At what biaxial strain in the (001) plane does the density of Pb4SeS3 (Cmmm) reach 7.325 g/cm³, within 0.030 g/cm³? We answer this with PBE calculations in the unnamed plane-wave code. The calculations can be done at -3, -1.5, 0, +1.5 and +3 %. No other settings are available.

First run: at 0 %, we get 7.483 g/cm³. The last value was too high. Since stretching a crystal usually lowers its density, the right move is toward +1.5 %. The result there is 7.343 g/cm³. Good, that is within the tolerance. No more runs are needed.